Worked example: which pressure yields the wanted lattice parameter b for Mg3Zn3Cd2O8 (Cm)

The lattice parameter b of Mg3Zn3Cd2O8 (Cm) depends on the pressure. We look for the pressure at which it equals 3.3382 Å, within 0.0050 Å. All runs use PET-OMat-S in UPET 0.3.1. Runs are possible only at the settings 0, 3, 6 and 12 GPa.

We begin at 0 GPa. The result is 3.3723 Å. The value so far is too high. We know that pressure usually shortens the lattice parameters. This tells us which side to search. The next setting is 3 GPa, and it gives 3.3413 Å. The value matches the target within the tolerance. The search is complete after two runs.